There are 12 candidates, all of them crystals that contain cadmium. We want one with a minimum direct gap of 1.10 eV, accurate to 0.10 eV. The calculations use HSE06, run in VASP. The crystal structures were relaxed beforehand with PBE. The mean atomic mass of each candidate is already known. It is listed below.

```
candidate           mean atomic mass (u)
Mg2CdN2 (P-3m1)                     37.8
MgCdSe2 (P3m1)                      73.7
MgCdS2 (R3m)                        50.2
BaCd2TeC (P3m1)                    100.4
MgZnCd2S4 (Pmmm)                    55.3
Li6CdO4 (P4_2/nmc)                  19.8
Mg4CdO5 (Immm)                      29.0
Cd8Te3Se4S (P3m1)                  101.9
La2CdTe4 (I-42d)                   128.7
CdPb4Te2Se3 (Cm)                   143.3
K3Cd2Cl7 (I4/mmm)                   49.2
CdZnS2 (P-4m2)                      60.5
```

Earlier results for crystals that contain cadmium show a trend. Those with a higher mean atomic mass mostly have a smaller minimum direct gap. We use this to guide the choice. First we take Mg4CdO5. Its minimum direct gap is 4.26 eV. The result exceeds the target. The next candidate should have a higher mean atomic mass. We take La2CdTe4, whose mean atomic mass is 128.7 u, and obtain 1.15 eV. This is within the tolerance. So this crystal is the one we were looking for.